In this part we want to find the strain along [001] under uniaxial stress at which the minimum direct gap of B2PN (P-4m2) reaches 1.74 eV, within 0.01 eV. To answer this we ran calculations with G0W0@LDA in ABINIT 10.8.3. We did not relax the structures in this step. They had already been relaxed with r2SCAN. Only the settings 0, +1.5, +3 and +4.5 % were possible for the runs.

At +4.5 %, the result is 1.78 eV.

The value from the first run, at the extreme setting, was too high. With only one direction left to go, we moved on to +3 %. This run gave 1.74 eV. That lies within the tolerance of the target, so no more runs are needed.